# Adjusting the formation energy of CdHg3S4 (P-43m) by share of Hg replaced by Zn

At which share of Hg replaced by Zn does CdHg3S4 (P-43m) have a formation energy of -0.633 eV/atom, within 0.020 eV/atom? Calculations with PBEsol in SIESTA 5.4.2 provide the answer. Runs exist for 0, 33.3, 66.7 and 100 % and for no other settings, so the question has to be answered on this grid.

The first run, at 0 %, gives -0.400 eV/atom.
Since the first run, made at the end of the range, gave a value that was too high, every setting that could lower it lies on the same side. We take 66.7 % next and find -0.639 eV/atom.
This is within the tolerance of the target, so the search ends here.
An interpolation between the runs suggests that the value would be exactly -0.633 eV/atom at about 65.0 %.